Which of 13 single layers that contain chlorine gives an electron affinity of 3.81 eV? We accept results within 0.06 eV. Calculations use PBE in GPAW 26.7.0, one candidate at a time. For each candidate, the band gap is known from earlier calculations. The table lists these values.

| candidate | band gap (eV) |
|---|---|
| ZnSiCl6 | 3.797 |
| PbBrCl | 2.861 |
| ZnHgCl4 | 2.627 |
| TiCl3 | 0.000 |
| AuCl | 2.242 |
| ScFeCl6 | 0.850 |
| MgBeCl4 | 5.868 |
| CdCl2 | 3.906 |
| HgSnCl4 | 1.965 |
| GaCl3 | 3.830 |
| ScCl3 | 3.909 |
| Zn2CdHgCl8 | 2.809 |
| SnPbCl4 | 2.478 |

Among single layers that contain chlorine, a larger band gap mostly goes with a smaller electron affinity. This comes from earlier results. It helps us pick the next candidate. The first candidate is ZnHgCl4. Its electron affinity comes out as 4.90 eV. Too high. We move to a larger band gap and try ScCl3 (3.909 eV). The result is 4.30 eV. Since the value is too high, we look for a larger band gap. MgBeCl4 has 5.868 eV. It gives 2.09 eV. The band gap range left open by the search is 3.909 eV to 5.868 eV. This range follows from the results so far and the rule used to pick candidates. There are no untried candidates inside it. The search therefore ends here, after three runs. Of the crystals tried, ScCl3 came closest with 4.30 eV.